The question is which of 13 crystals of space group Cmmm reaches a formation energy of -1.9387 eV/atom, within 0.0800 eV/atom. Each candidate is calculated in turn, with LDA in Quantum ESPRESSO.

Earlier calculations give the mean nearest-neighbour distance of each candidate. The table lists them.

| candidate | mean nearest-neighbour distance (Å) |
|---|---|
| SrLaCu4Si4 | 2.530 |
| Mn2FeNi3 | 2.342 |
| TaMo | 2.718 |
| SnSiO4 | 1.823 |
| Al3Cu5 | 2.458 |
| ZnHgF4 | 2.030 |
| Al3Pt5 | 2.579 |
| VCoS4 | 2.201 |
| ScAlGa2N4 | 2.062 |
| AlWS4 | 2.329 |
| Al3InN4 | 2.048 |
| LaYRu4Si4 | 2.513 |
| NbMo5 | 2.690 |

Among crystals of space group Cmmm, a larger mean nearest-neighbour distance mostly goes with a higher formation energy, according to earlier results. We use this to choose the next candidate.

The first candidate, TaMo, gives -0.1092 eV/atom.

Too high. So the next candidate has a smaller mean nearest-neighbour distance. This is ZnHgF4, at 2.030 Å. Result: -1.9611 eV/atom.

The result is within the tolerance. This crystal is the answer. The search took two runs.